# Finding the pressure that gives MgAlNi6C2 (P4/mmm) a chosen density

The aim is to find the pressure at which MgAlNi6C2 (P4/mmm) has a density of 6.94 g/cm³, within 0.02 g/cm³. The runs were made with PBE in VASP 6.6.1. The choice is limited to 0, 5, 10 and 15 GPa, since these are the only settings at which runs can be made.

The search starts at 0 GPa, with a result of 6.49 g/cm³. It is known that pressure raises the density. As the value obtained so far is too low, the search moves to 5 GPa, and the result there is 6.65 g/cm³. Drawing a straight line through the two latest points puts the target at roughly 14.1 GPa. At 15 GPa, the nearest available setting, the result is 6.95 g/cm³. This meets the target of 6.94 g/cm³ within the tolerance, and no further runs are needed.

Below, the same runs are summarized in a single table, ordered as they were carried out.

```
pressure (GPa)  density (g/cm³)
0                          6.49
5                          6.65
15                         6.95
```